The task is to find the biaxial strain in the (11-20) plane that brings the density of Ni (hcp) to 8.896 g/cm³, within 0.010 g/cm³, using ADP in LAMMPS. Here the choice is fixed in advance: a run is possible at -2.4, -1.6, -0.8 and 0 % and at no other setting.

First we try −1.6 %, which gives 9.076 g/cm³.

With the value too high, and given that stretching a crystal usually lowers its density, the next setting to try is 0 %. It gives 8.902 g/cm³.

So we are within the tolerance of the target and can stop here.